## Searching crystals that contain antimony for a target density

Which of 11 crystals that contain antimony has a density of 6.172 g/cm³, within 0.100 g/cm³? We calculate the density for one candidate at a time, using PBE in VASP 6.6.1.

The table below gives the known mean atomic mass of every candidate.

```
candidate    structure  mean atomic mass (u)
Ga8Sb3As2P3         Pm                    73
SnSb           WC type                   120
TiCdSb2           P3m1                   101
NbSbO5              Cc                    42
HgMoSbN           P3m1                   108
K4AgAuSb2         C2/m                    88
InBSb2           P-4m2                    92
Al6SbAs2P3          Pm                    44
PdPt3Bi3Sb5         P1                   161
GaIn5Sb6          C2/m                   115
AlIn3Sb2As2        R3m                    96
```

Among crystals that contain antimony, a higher mean atomic mass mostly goes with a higher density. This is known from earlier results. It guided my choice. We start with Al6SbAs2P3. The result is 3.151 g/cm³. The result is below the target. The next candidate should have a higher mean atomic mass. We choose AlIn3Sb2As2, at 96 u. It gives 5.069 g/cm³. Fitting a straight line to the last two results, we expect the target at a mean atomic mass of about 126 u. The best match left is SnSb, with 120 u. This gives 7.212 g/cm³. From the last two results, a straight line suggests a mean atomic mass near 108 u. We take HgMoSbN, whose mean atomic mass is 108 u. The result is 6.105 g/cm³. This is within the tolerance. So this crystal is the one, found after four runs.